## Minimum direct gap of AlGaPN (P3m1) as a function of thickness of a film with (11-20) faces

Runs with PBEsol in VASP are used to find the thickness of a film with (11-20) faces at which AlGaPN (P3m1) reaches a minimum direct gap of 1.1 eV. A deviation of up to 0.1 eV is accepted. The runs are limited to 3.5, 5.2, 6.9 and 8.6 Å.

The search begins with a run at 5.2 Å, which gives 1.6 eV. This lies above the target. A second run at 3.5 Å should show which way to go. It yields 2.4 eV. The last change made things worse. We switch to the other side and try 6.9 Å. There the value is 1.5 eV. The direction was right, the step too short. So we continue to 8.6 Å. The result is 1.1 eV. The tolerance is met, so the search ends. It took four runs in total.